**Finding the pressure that gives ZrRu (CsCl type) a target volume per atom**

At what pressure does the volume per atom of ZrRu (CsCl type) come to 17.29 Å³, within 0.03 Å³? To find out, we ran PBE calculations in CP2K 2026.2 at several settings. The settings open to us are 0, 2, 4, 6 and 8 GPa, and no runs are possible in between.

At 0 GPa, the first calculation yields 17.65 Å³. Our current value is too high. Physics points the way here: pressure lowers the volume per atom. Following that, we moved to 2 GPa and obtained 17.46 Å³.

Drawing a straight line through the last two results puts the target near 3.8 GPa, so we run at 4 GPa, the closest setting available, and get 17.29 Å³. This meets the tolerance, and the search is finished.